Target for this series: a density of 7.113 g/cm³ for WMoSe2S2 (P-6m2), within 0.010 g/cm³, by adjusting the biaxial strain in the (0001) plane. Calculations are done with rev-vdW-DF2 in CP2K. Calculations could be carried out only at the following settings: -1, -0.5, 0, +0.5 and +1 %.

A first calculation was made at −0.5 %. It gave 7.175 g/cm³. It is known that stretching a crystal usually lowers its density. As the present value is too high, the search moved to +0.5 %, which gave 7.064 g/cm³. The last two results, joined by a straight line, indicate roughly +0.06 %. At 0 %, the closest setting, the result was 7.120 g/cm³. The target is thus met within the tolerance, and the search concludes.

All runs mentioned so far are summarised below, in the order they were made.

```
strain (%),density (g/cm³)
-0.5,7.175
0.5,7.064
0,7.120
```